The aim is to find the biaxial strain in the (001) plane at which LiScTeS (Pmm2) has a minimum optical phonon frequency of 75.36 cm⁻¹, within 0.80 cm⁻¹. The runs were made with PET-OMat-S in UPET. The choice is limited to -3, -2, -1 and 0 %, since these are the only settings at which runs can be made.

Starting at -2 %, the calculation gives 85.37 cm⁻¹.
The value is above the target, and a single run does not show which way to go. A second run at -1 % gives 79.88 cm⁻¹.
Following a straight line through the last two runs, the target lies near -0.2 %. The next run uses 0 %, the nearest setting, and gives 74.82 cm⁻¹.
Since this falls within the tolerance, the search is complete after three runs.